# Screening crystals of space group P3m1 for a target Young's modulus

Among 12 crystals of space group P3m1, the aim is to find a crystal with a Young's modulus of 242.3 GPa, within 8.0 GPa. Each candidate is calculated in turn, using PET-OMat-S+D3(BJ) in UPET.

The table below lists the mean nearest-neighbour distance of each candidate, as known from earlier calculations.

```
candidate,mean nearest-neighbour distance (Å)
Al2GaSbAs2,2.4893
Zn3HgS4,2.3518
Be3HgSeS3,2.1536
NaLi5Sb2,2.7126
MgCd2Te2Se,2.6969
ScGaInN3,2.2116
HfSnSe3S,2.6544
Cd3HgSeS3,2.5558
Si3GeC4,1.8904
Al5Ga3Te2Se3S3,2.4614
ZrSn2Se2S4,2.6080
Zn3Te2Se,2.5422
```

Since, among crystals of space group P3m1, the Young's modulus has mostly been lower where the mean nearest-neighbour distance is larger, the workflow takes this into account when choosing the next candidate.

For ZrSn2Se2S4, the first crystal calculated, the Young's modulus is 58.6 GPa. The result falls short of the target, so the search moves to ScGaInN3, whose mean nearest-neighbour distance of 2.2116 Å is smaller. It gives 246.6 GPa. With this value the crystal meets the requirement, and no further candidates need to be calculated.